The target is a volume per atom of 12.931 Å³ for AlRu (CsCl type), with a tolerance of 0.020 Å³. The biaxial strain in the (110) plane is varied between runs, each calculated with LDA in VASP. At settings other than -1.5, -0.75, 0, +0.75 and +1.5 %, no runs could be done.

The search begins at −1.5 %, where the result is 12.691 Å³. The current result is too low, and stretching a crystal usually gives it more volume. This fixes the side on which the next setting is chosen. At 0 % the calculation gives 12.937 Å³. This lies within the tolerance, and the search ends after two runs.